**Searching films with (11-20) faces that contain nitrogen for a target electron affinity**

We want to find, among 13 films with (11-20) faces that contain nitrogen, one with an electron affinity of 2.3 eV give or take 0.1 eV. Each candidate is calculated in turn using GPAW with HSE06@PBE. The structures used here were relaxed beforehand with r2SCAN. Each candidate's band gap is known from previous calculations and is listed below.

| candidate | crystal structure | film | band gap (eV) |
|---|---|---|---|
| Ca2BrN(11-20) | R-3m | 7.3 Å | 2.1 |
| MgGeN2(11-20) | R3m | 8.0 Å | 1.9 |
| NaTaN2(11-20) | R-3m | 6.2 Å | 2.7 |
| NaCNO(11-20) | R3m | 6.9 Å | 5.9 |
| AlBPN(11-20) | P3m1 | 11.1 Å | 2.3 |
| InAlN2(11-20) | P3m1 | 5.0 Å | 1.7 |
| SrZn2N2(11-20) | P-3m1 | 3.6 Å | 1.4 |
| MgSiN2(11-20) | R-3m | 8.5 Å | 3.7 |
| GaAlN2(11-20) | P3m1 | 6.3 Å | 3.5 |
| AlBN2(11-20) | R3m | 5.7 Å | 3.9 |
| Al2GaN3(11-20) | P-3m1 | 8.7 Å | 1.7 |
| GaBN2(11-20) | P3m1 | 5.7 Å | 3.1 |
| B2PN(11-20) | R3m | 8.6 Å | 1.2 |

Previous results for films with (11-20) faces that contain nitrogen show electron affinity mostly decreasing as band gap increases, so the candidates are chosen with that in mind.

1. The first candidate is MgGeN2(11-20), and its electron affinity comes out at 3.9 eV.
2. We need to come down, so we try AlBN2(11-20), whose band gap of 3.9 eV is larger. The calculation gives 2.3 eV.

The result lies within the tolerance, which makes this crystal the answer.